**Searching among crystals of space group P-6m2 for a wanted minimum optical phonon frequency**

Our question: among 14 crystals of space group P-6m2, which one has a minimum optical phonon frequency of 158.7 cm⁻¹, to within 6.0 cm⁻¹? Each candidate is calculated separately with PBEsol in Quantum ESPRESSO.

The following table collects the bulk modulus of each candidate from earlier calculations.

| candidate | bulk modulus (GPa) |
|---|---|
| Cd2SeS | 75.8 |
| KSr2AsCl2 | 27.2 |
| CsSr2AsI2 | 23.0 |
| Y2ScAlO6 | 171.7 |
| Ca3SeS2 | 57.2 |
| Ta2NbN3 | 353.7 |
| Ba3Te2Se | 33.5 |
| TiNbN2 | 304.1 |
| VWN2 | 376.6 |
| TaW2N3 | 392.7 |
| SiC | 200.0 |
| CaScGeH | 58.6 |
| Ta2MoN3 | 362.6 |
| Sr3Te2Se | 37.5 |

A useful pattern from earlier results: among crystals of space group P-6m2, a higher bulk modulus mostly comes with a higher minimum optical phonon frequency. We will use this as a guide. We start with CaScGeH. The calculation gives 88.8 cm⁻¹. We are below the target, so we go to SiC, whose bulk modulus of 200.0 GPa is higher. This gives 161.6 cm⁻¹. We are now close enough to the target of 158.7 cm⁻¹, and this crystal is the one we wanted.